Calculations with PBEsol in the unnamed plane-wave code were used to find the thickness of a film with (11-20) faces that brought the mean nearest-neighbour distance of ScTe (NiAs type) to 2.8666 Å, within 0.0020 Å. Only the settings 6.1, 10.1, 14.1 and 18.2 Å were available for runs.

Started at 6.1 Å. Result: 2.8181 Å. The first run had used a setting at one end of the range, and its result was too low. Only settings on one side were left, so 14.1 Å came next. It gave 2.8565 Å. Still short of the target after a step in the right direction, so the setting was moved on to 18.2 Å. Result: 2.8668 Å. The search ended here, since the result was inside the tolerance. Total: three runs.